Matching a required longitudinal speed of sound within crystals that contain oxygen

This memo covers a search through 11 crystals that contain oxygen for a longitudinal speed of sound of 7.1 km/s, with a tolerance of 0.2 km/s. I run PET-OMat-S+D3(BJ) calculations in UPET on one candidate at a time.

I start from the mean atomic mass, which is available for all candidates:

```
candidate          mean atomic mass (u)
K3LiCr2O8 (P-3m1)                 25.44
V2WMoO10 (P-4)                    38.69
BeMoO4 (F-43m)                    28.16
SrBiIO2 (Cmcm)                    91.10
Li7VO6 (R3)                       13.97
CrSbO4 (Cmcm)                     39.63
SrBiBrO2 (Cmcm)                   81.70
MgO (wurtzite)                    20.15
Li2ZrWO6 (R3)                     38.49
SiGeO4 (Cmmm)                     27.45
Ta3VO10 (P1)                      53.84
```

Earlier results for crystals that contain oxygen show that those with a higher mean atomic mass mostly have a lower longitudinal speed of sound. This relation guides the choice among the candidates.

1. For Li7VO6, the first candidate, I get 8.2 km/s.
2. The value lies above the target, which points to a higher mean atomic mass. The next candidate is SiGeO4, with 27.45 u, and it yields 9.2 km/s.
3. With SiGeO4 the result moved away from the target. So mean atomic mass alone does not settle it, and I continue. Since the result is above the target, I picked a crystal with a higher mean atomic mass: Ta3VO10, at 53.84 u. It gives 5.4 km/s.
4. A straight line through the last two results puts the target at a mean atomic mass of about 42.03 u. Of the remaining candidates, CrSbO4 comes nearest (39.63 u), and it gives 5.1 km/s.
5. The result for CrSbO4 moved away from the target, against the rule of thumb, so mean atomic mass is not the only factor. I continue the search. Since the result is below the target, I picked a crystal with a lower mean atomic mass: BeMoO4, at 28.16 u. It gives 7.0 km/s.

This is the crystal I was looking for, so the search ends here.